The question addressed is at which biaxial strain in the (0001) plane the band gap of GeBi4Te7 (P-3m1) reaches 0.534 eV, within 0.010 eV. This is answered by rev-vdW-DF2 calculations in Quantum ESPRESSO. Calculations can be carried out only at the following settings: -1.5, 0, +1.5 and +3 %.

A first run was made at 0 %, giving 0.432 eV.

A second run at +3 % was needed, because the value was too low and one run alone gives no direction. It yielded 0.265 eV.

Drawing a straight line through the last two results gives about -1.8 % for the target. At -1.5 %, the nearest setting available, 0.534 eV was found.

The value is accepted, since it falls within the tolerance of the target. The search ends after three runs.